### Finding the biaxial strain in the (10-10) plane at which PtS2 (CdI2 type) reaches a target volume per atom

I looked for the biaxial strain in the (10-10) plane that brings the volume per atom of PtS2 (CdI2 type) to 19.711 Å³, within 0.090 Å³, using SCAN+rVV10 in VASP and trying one setting after another. The settings open to us are -3, -1.5, 0, +1.5 and +3 %, and no other values can be run.

I started at +1.5 % and got 19.299 Å³. Since the value was too low and stretching a crystal usually gives it more volume, the sensible next step was +3 %. It gave 19.765 Å³. Since this lies within the tolerance, the search was complete after two runs. An interpolation between the runs puts exactly 19.711 Å³ at around +2.83 %.